Locating a crystal with a set formation energy among crystals of space group Cm that contain nitrogen

This report covers a search among 9 crystals of space group Cm that contain nitrogen for a formation energy of -1.36 eV/atom within 0.05 eV/atom. Each candidate is calculated separately with PBEsol in VASP.

For each candidate, the volume per atom from earlier calculations is as follows.

| candidate | volume per atom (Å³) |
|---|---|
| Al2GaP2N | 16.494 |
| Al2In3SbN4 | 16.092 |
| AlSbN2 | 15.003 |
| Y3Al2InN6 | 14.264 |
| Y2ScAl8InN12 | 12.029 |
| AlGa7As5N3 | 17.948 |
| ZrHfTi4N6 | 10.157 |
| AlIn5N6 | 14.568 |
| Al3Ga2In3N8 | 12.483 |

Earlier results for crystals of space group Cm that contain nitrogen show that those with a larger volume per atom mostly have a higher formation energy. This guides the choice of candidates.

ZrHfTi4N6 is calculated first and gives -1.93 eV/atom. This is too low, so a crystal with a larger volume per atom is next: Y2ScAl8InN12, with 12.029 Å³. It gives -1.42 eV/atom. Linear estimate from the last two points: volume per atom about 12.249 Å³. The closest remaining candidate is Al3Ga2In3N8, at 12.483 Å³, which yields -0.66 eV/atom. Result of three runs: the target of -1.36 eV/atom was not reached. According to the data collected and the rule used to choose candidates, the wanted crystal should have its volume per atom between 12.029 Å³ and 12.483 Å³. No untried candidate lies in that interval. The nearest value was -1.42 eV/atom, for Y2ScAl8InN12.